**Looking among crystals of three elements for one with a given maximum zone-centre phonon frequency without LO shift**

To find a crystal among 14 crystals of three elements with a maximum zone-centre phonon frequency without LO shift of 685.83 cm⁻¹ (within 20.00 cm⁻¹), I calculated candidates one at a time using PET-MAD-S 1.6 in UPET. Based on earlier calculations, the candidates have the following bulk modulus:

```
candidate  structure  bulk modulus (GPa)
YTaC2           R-3m                 188
BaLiBi         P-6m2                  24
Ge4Te3Se          Cm                  31
TiNbB           P3m1                 142
TaV2N3         P-6m2                 292
MoTeSe        Pmn2_1                  95
YSc5N6          Cmmm                 184
Hf4Si3Ge        P2/m                 118
CaPbF4        P4/mmm                  77
WMoSi4          Cmmm                 197
ZrSiC2        Pmc2_1                 163
GeSn4C          Imm2                  60
GaPd3Pb2        R-3m                 101
V3WC4          P-3m1                 257
```

Among crystals of three elements, a higher bulk modulus mostly goes with a higher maximum zone-centre phonon frequency without LO shift, at least in earlier results. That is a useful guide here. First up is YSc5N6, which gives 592.16 cm⁻¹. That is too low, so a crystal with a higher bulk modulus comes next: WMoSi4, whose bulk modulus is 197 GPa. It gives 437.73 cm⁻¹. Against expectation, WMoSi4 lands further from the target, which shows that bulk modulus isn't the only factor. To bring the value up, TaV2N3 is next, as its bulk modulus is higher (292 GPa). The result is 671.86 cm⁻¹. This crystal matches 685.83 cm⁻¹ within tolerance, which ends the search.